We search 10 crystals of space group I-42d for an electronic permittivity of 3.15, within 0.20. Each candidate needs its own calculation. These use PBEsol in the unnamed code.

The band gap of each candidate was calculated earlier. The next table gives these values.

| candidate | band gap (eV) |
|---|---|
| ScCuS2 | 1.08 |
| LiBS2 | 2.21 |
| LiAlTe2 | 2.25 |
| LiAlSe2 | 2.91 |
| NaPN2 | 4.63 |
| AuBS2 | 1.48 |
| LiAlS2 | 3.37 |
| CO2 | 7.65 |
| ZnBeS2 | 2.97 |
| LiAlO2 | 5.01 |

Earlier data on crystals of space group I-42d help here. In these, the electronic permittivity is mostly lower where the band gap is larger. This tells us which candidate to try.

First comes AuBS2. The calculated electronic permittivity is 10.69. Too high. We move to a larger band gap and choose CO2 (7.65 eV). The result is 3.22. The result is close enough to the target. This crystal is the answer.